## Finding the biaxial strain in the (0001) plane at which AlGaSbAs (P3m1) reaches a target mean nearest-neighbour distance

Question: at which biaxial strain in the (0001) plane does the mean nearest-neighbour distance of AlGaSbAs (P3m1) reach 2.539 Å, within 0.001 Å? Calculations with PBE in CP2K 2026.2 answer it. Runs are possible only at -1.5, -1, -0.5 and 0 %.

The first run, at 0 %, gives 2.553 Å. With the value too high, the search turns to -0.5 %, because stretching a crystal usually moves its atoms apart. The run gives 2.548 Å. The last two runs, joined by a straight line, point to about -1.40 %. The next run, at -1.5 %, the nearest available setting, gives 2.538 Å. That is within the tolerance. The search ends after three runs.